I looked for the biaxial strain in the (100) plane that brings the mean nearest-neighbour distance of TiSnS4 (Imma) to 2.487 Å, within 0.001 Å, using PBE in VASP 6.6.1 and trying one setting after another. The settings open to us are -0.75, 0, +0.75 and +1.5 %, and no other values can be run.

I started at 0 % and got 2.482 Å.

Since the value was too low and stretching a crystal usually moves its atoms apart, the sensible next step was +1.5 %. It gave 2.487 Å. Since this lies within the tolerance, the search was complete after two runs.